## Biaxial strain in the (001) plane as a handle on the volume per atom of Ba2SrSn3O9 (P4/mmm)

Let's find, for Ba2SrSn3O9 (P4/mmm), the biaxial strain in the (001) plane at which the volume per atom is 13.82 Å³, allowing 0.06 Å³ either way. The calculations are done with PBEsol in VASP. The runs available to us cover -3, -1.5, 0, +1.5 and +3 %, and nothing in between.

Our first run is at +3 %, and it returns 14.44 Å³. Here is the reasoning. The value is too high, and stretching a crystal usually gives it more volume. Following that, we pick +1.5 % and get 14.13 Å³. From a linear estimate based on the last two runs, the target should be near 0.0 %, so the next run is at 0 %, the nearest available, giving 13.83 Å³. Here the result is inside the tolerance, and the search is done after three runs.